Biaxial strain in the (0001) plane and the in-plane stress of Ti3Ga (P6_3/mmc)

The biaxial strain in the (0001) plane is sought at which the in-plane stress of Ti3Ga (P6_3/mmc) comes to 3.36 GPa, to within 0.40 GPa. Runs use PBEsol with the unnamed code. The entries for this crystal cover -1.5, -0.75, +0.75 and +1.5 % and no other settings.

The search begins at −1.5 % with a result of −4.26 GPa. The value so far is too low. Since more stretching needs more tensile stress, the next run uses −0.75 %, which gives −2.04 GPa. A linear estimate through the last two points gives about +1.07 %, so the next run is at +0.75 %. It yields 1.86 GPa. Drawing a straight line through the last two runs puts the target near +1.33 %. The closest available setting is +1.5 %, which gives 3.43 GPa. This value is close enough to 3.36 GPa, so no further runs are needed. Total: four runs.

The runs described above appear in the following table in order of execution.

\begin{tabular}{lr}
\hline
strain (\%) & in-plane stress (GPa) \\
\hline
-1.5 & -4.26 \\
-0.75 & -2.04 \\
0.75 & 1.86 \\
1.5 & 3.43 \\
\hline
\end{tabular}